Which strain along [100] under uniaxial stress brings the mean nearest-neighbour distance of Ba2SrTi3O9 (Pmm2) to a set value

We look for the strain along [100] under uniaxial stress that brings the mean nearest-neighbour distance of Ba2SrTi3O9 (Pmm2) to 2.0867 Å, allowing a deviation of 0.0005 Å. The runs are r2SCAN calculations carried out in VASP 6.6.1. Here the available settings are -1, -0.5, 0, +0.5 and +1 %, and results exist for no others.

The first run, at 0 %, gives 2.0894 Å.

As the value we have is too high, we use the fact that stretching a crystal usually moves its atoms apart to decide where to go next. This points to -0.5 %, for which the calculation gives 2.0869 Å. The result agrees with 2.0867 Å to within the tolerance, and no further runs are needed.